Our goal is a density of 5.405 g/cm³ for GaSb (zinc blende), within 0.010 g/cm³, and the setting we can change is the pressure. We find it by running PBE calculations in VASP. It helps to know from the start that runs are possible only at 0, 0.5, 1 and 2 GPa and at no setting in between.

The search starts at 0 GPa, where the result is 5.298 g/cm³. Let us use what we know from physics. The current value is too low, and pressure raises the density. That points us toward 0.5 GPa, and the calculation gives 5.355 g/cm³. A straight line through the last two runs reaches the target at about 0.94 GPa. The nearest setting available is 1 GPa, and it gives 5.412 g/cm³. This is within the tolerance, so we stop. In total the search needed three runs.